Target: a volume per atom of 15.02 Å³, within 0.60 Å³. Candidates: 11 crystals of three elements. Each is calculated in turn with optB88-vdW, using SIESTA.

Each candidate's mean atomic mass, known in advance, is given below.

```
candidate,mean atomic mass (u)
TiWSi4 (F222),57.34
TaWMo2 (P2/m),139.17
ZnCdSe2 (P3m1),83.93
VMoN2 (R-3m),43.73
B6AsP5 (Cm),24.55
Mg3Se2S (I-4m2),43.82
TiSeS (P2/m),52.97
TaSbBr8 (P2/m),94.19
Ti3Si4Ge2 (C222),44.58
LiInO (Pma2),45.92
Sc3GaO6 (R3),30.06
```

Since earlier results for crystals of three elements mostly pair a higher mean atomic mass with a larger volume per atom, the search is guided by the mean atomic mass.

The search starts with B6AsP5, which gives 12.48 Å³.

To raise the result, the next crystal has a higher mean atomic mass: Sc3GaO6, 30.06 u, giving 11.39 Å³.

Sc3GaO6 does not follow the guide, as its result moved away from the target. So more than mean atomic mass matters, and the search continues. Since the value is too low, the next candidate has a higher mean atomic mass: LiInO, with 45.92 u. Result: 16.48 Å³.

By a straight line through the last two points, the target lies near a mean atomic mass of 41.37 u. VMoN2, with 43.73 u, comes closest and gives 9.56 Å³.

The result is below the target. A higher mean atomic mass is needed, so Ti3Si4Ge2 (44.58 u) comes next and gives 15.17 Å³.

This matches the target of 15.02 Å³, so this crystal is the one sought. The search ends after five runs.